We searched for the biaxial strain in the (001) plane that gave SiO2 (C222_1) a volume per atom of 14.351 Å³, within 0.060 Å³. The calculations used BKS in LAMMPS 22 Jul 2025. The answer had to come from runs at -2, -1, 0, +1 and +2 %. Those were the only settings allowed.

First we tried +2 %. That gave 15.498 Å³.
So far the result was too high. It is known that stretching a crystal usually gives it more volume. That pointed to +1 % as the next setting. The run gave 15.136 Å³.
A straight line through the last two runs reached the target at about −1.2 %. The nearest available setting was −1 %. It gave 14.499 Å³.
The last step went the right way but not far enough. The next run was at −2 %. It gave 14.209 Å³.
The search ended without a match. −2 % and −1 % sat next to each other, and the target of 14.351 Å³ lay between their results. Both missed the tolerance. −2 % was closer and gave 14.209 Å³. Straight-line interpolation placed the target near −1.5 %.